## Which of the crystals that contain nitrogen has the wanted band gap?

Our aim was to find a candidate among 9 crystals that contain nitrogen with a band gap within 0.100 eV of 2.970 eV. The calculations were done one crystal at a time in the unnamed plane-wave code with rVV10.

From earlier calculations we already know the volume per atom for every candidate. These values are shown here:

| candidate | structure | volume per atom (Å³) |
|---|---|---|
| AlB5N6 | P-62m | 9.8 |
| AlGa2B2N5 | Imm2 | 9.1 |
| Al3B4N7 | Cm | 11.2 |
| ScB2N3 | Amm2 | 10.4 |
| AlBAsN | P3m1 | 14.0 |
| NiH12C12N2Cl4 | P-1 | 11.2 |
| B6P5N | P-62m | 16.2 |
| H4CSN2 | P2_1/c | 11.6 |
| Al4Ga2Sb3N3 | P3m1 | 18.5 |

Our choice was guided by earlier results for crystals that contain nitrogen, where those with a larger volume per atom mostly have a smaller band gap. First we calculated Al4Ga2Sb3N3: 0.000 eV. That falls short of the target. Moving to a smaller volume per atom, we tried AlBAsN at 14.0 Å³, which gives 0.000 eV. The value is below the target, so we picked AlGa2B2N5, which has a smaller volume per atom (9.1 Å³). Its result is 2.987 eV. That is close enough, so this is the one.